**Identification among crystals that contain oxygen of a crystal with a given longitudinal speed of sound**

The question addressed here is which of 13 crystals that contain oxygen reaches a longitudinal speed of sound of 6.39 km/s, with a tolerance of 0.07 km/s. It is answered by calculating the longitudinal speed of sound with PET-OMat-S in UPET 0.3.1, candidate by candidate.

The following table lists the volume per atom of the candidates, taken from previous calculations.

```
candidate,volume per atom (Å³)
Hf2TiVO8 (C2/m),11.6
HfMoO4 (P2_1),11.5
LiMnSnO4 (Pmc2_1),11.7
VSi2BiO8 (I-4m2),11.4
Zn2NiO3 (P-3m1),9.9
Mg2GeSnO6 (R3),10.7
TaNb2VO8 (Cmm2),12.1
Li4VO4 (I-4),12.8
Li2MoGeO6 (R-3),9.8
La2MnCoO6 (Fm-3m),11.9
Na2Cu2WO6 (C2/m),12.9
CdCo4O5 (I-4m2),13.1
CaCuO2 (P4/mmm),12.0
```

For crystals that contain oxygen, previous results show a tendency for the longitudinal speed of sound to be lower where the volume per atom is larger. This is used to guide the search.

Calculated first, Mg2GeSnO6 gives a longitudinal speed of sound of 7.06 km/s.

With the value too high, Hf2TiVO8 is chosen next for its larger volume per atom of 11.6 Å³. The calculation returns 7.08 km/s.

Contrary to expectation, Hf2TiVO8 gives a value further from the target. The volume per atom is evidently not the only factor, and the search proceeds. With the value too high, Li4VO4 is chosen next for its larger volume per atom of 12.8 Å³. The calculation returns 6.37 km/s.

With this result inside the tolerance, the crystal sought has been found after three runs.